### Determination of the biaxial strain in the (0001) plane at which Ba2NF (P-3m1) attains a prescribed minimum direct gap

The following question is considered: at which biaxial strain in the (0001) plane is a minimum direct gap of 1.539 eV obtained for Ba2NF (P-3m1), within 0.005 eV? It is answered by calculations with PBE in VASP 6.6.1. The settings open to calculation are restricted to 0, +1.5, +3 and +4.5 %.

A value of 1.651 eV results from the first run, at 0 %. The first run was made at the outermost setting available, and the value it gave lies above the target. Only settings on one side therefore remain, and the next run is made at +3 %, which gives 1.586 eV. If the last two runs are joined by a straight line, the target is reached at about +5.2 %. The nearest setting that can be used is +4.5 %, where the value is 1.542 eV. This is within the tolerance, and the search ends.